The minimum direct gap of BaAlSiH (P3m1) is to be brought to 1.231 eV, within 0.007 eV, by a suitable choice of biaxial strain in the (0001) plane. The calculations use revPBE in GPAW. Only the settings -1, -0.5, 0, +0.5 and +1 % are available for runs.

The search starts at -0.5 %, with a result of 1.216 eV.

This is too low. With only one run, the direction is not yet known, so a second run is made at 0 %. It gives 1.190 eV.

Following a straight line through the last two runs, the target lies near -0.79 %. The next run uses -1 %, the nearest setting, and gives 1.250 eV.

Since the results for -1 % and -0.5 % bracket 1.231 eV but neither is within the tolerance, no available setting meets the target. The closest result, 1.216 eV, comes from -0.5 %. A linear estimate between the two puts the target at approximately -0.72 %.